### Finding a crystal with a chosen band gap among crystals that contain aluminium

We have 12 crystals that contain aluminium, and we want to find one with a band gap of 1.53 eV, within 0.20 eV. The band gap is calculated with PBE in ABINIT, one candidate at a time. The following table gives one value per candidate: its mean nearest-neighbour distance, as found in earlier calculations.

```
candidate  structure  mean nearest-neighbour distance (Å)
Ga3AlN4           Pm                                 1.94
AlSb            R-3m                                 3.14
AlIn3O6           R3                                 2.02
AlSbP2           R3m                                 2.44
Al5C3N      P6_3/mmc                                 1.97
ZrAl2         P6/mmm                                 2.71
Al4GaBN6          Cm                                 1.80
ScAlN2        P4/mmm                                 2.16
YScAl2O6       P-3m1                                 1.94
NaAlH4        I4_1/a                                 1.77
TiTaNbAl9       Fmm2                                 2.71
AlBN2          P-4m2                                 1.70
```

Earlier results for crystals that contain aluminium show that those with a larger mean nearest-neighbour distance mostly have a smaller band gap. We can use this to guide our choice among the candidates.

To begin, we calculate ScAlN2 and obtain a band gap of 0.76 eV.

Too low, so next comes Ga3AlN4 with a smaller mean nearest-neighbour distance of 1.94 Å, giving 2.23 eV.

Joining the last two results with a straight line points to a mean nearest-neighbour distance near 2.04 Å. We choose AlIn3O6, whose mean nearest-neighbour distance of 2.02 Å is closest, and get 1.59 eV.

This falls within the tolerance, so the search is complete after three runs, and this crystal is our answer.